I want to find the pressure at which AlGaIn6N8 (Pm) has a volume per atom of 14.42 Å³, to within 0.06 Å³. The runs use PBE in VASP. The calculations can be set up at 0, 3, 6, 9 and 12 GPa, and at no other settings.

The first run, at 0 GPa, gives 14.85 Å³. So far the result is too high. It is known that pressure lowers the volume per atom. That points to 6 GPa as the next setting, and it gives 14.24 Å³. Linearly, the last two runs point to about 4.2 GPa. The run at 3 GPa, as close as the settings allow, gives 14.53 Å³. The search ends without a match. The target of 14.42 Å³ lies between the results of 3 GPa and 6 GPa, which are neighbours among the available settings, yet both fall outside the tolerance. 3 GPa comes closest, at 14.53 Å³. Interpolating linearly between the two gives about 4.1 GPa for the target.

For reference, here are all of these runs in the order they were carried out.

```
pressure (GPa)  volume per atom (Å³)
0                              14.85
6                              14.24
3                              14.53
```